## Searching among crystals that contain iodine for a prescribed density

Which of 17 crystals that contain iodine has a density of 4.9 g/cm³, within 0.2 g/cm³, is examined here with PBE+D3(BJ) in ABINIT 10.8.3, the density being calculated for one candidate at a time.

The mean atomic mass is already known for each candidate and is listed in the following table.

| candidate | structure | mean atomic mass (u) |
|---|---|---|
| PbI2 | CdI2 type | 153.7 |
| As2IBrO2 | P4mm | 64.8 |
| Mg4I3Br5 | Cm | 73.1 |
| MgB2I8 | P-3m1 | 96.5 |
| LiAuICl | Pmm2 | 91.6 |
| SrPbAsI | Pmm2 | 124.2 |
| Mg4I5Br3 | Cm | 81.0 |
| Hg2PI | R3m | 139.8 |
| K4I3Cl | Pm-3m | 71.6 |
| P5I2 | R-3m | 58.4 |
| Bi2IBrO2 | P4mm | 109.5 |
| NaAg3I4 | P-43m | 106.8 |
| TeI2 | rutile | 127.1 |
| CdI2 | CdI2 type | 122.1 |
| K4ICl3 | Pm-3m | 48.7 |
| Cs2SnI6 | Fm-3m | 127.3 |
| NaAuICl | Pmm2 | 95.6 |

Earlier results for crystals that contain iodine show that those with a higher mean atomic mass mostly have a higher density. This trend was used to guide the choice of candidates. Calculation of SrPbAsI as the first candidate yields 4.6 g/cm³. The value is too low, and Cs2SnI6, having a higher mean atomic mass of 127.3 u, is therefore examined. It gives 4.8 g/cm³. This crystal meets the target within the tolerance and is thus the one being looked for.